Which strain along [110] under uniaxial stress gives TiN (rock salt) the wanted volume per atom?

The question here is at which strain along [110] under uniaxial stress the volume per atom of TiN (rock salt) reaches 9.299 Å³, within 0.009 Å³. Calculations with r2SCAN in the unnamed code answer it. Since the calculations can only be done at -3.6, -2.4, -1.2 and 0 %, the question really comes down to which of these settings gets closest.

A first run at 0 % gives 9.478 Å³. The current result is too high, and stretching a crystal usually gives it more volume. Putting those two together, the next setting to try was -2.4 %. It gave 9.357 Å³. If the value changed linearly, the target would be reached near -3.6 %. So the next run is at -3.6 %, the nearest setting available, giving 9.297 Å³. That is close enough to 9.299 Å³, so no further runs were needed.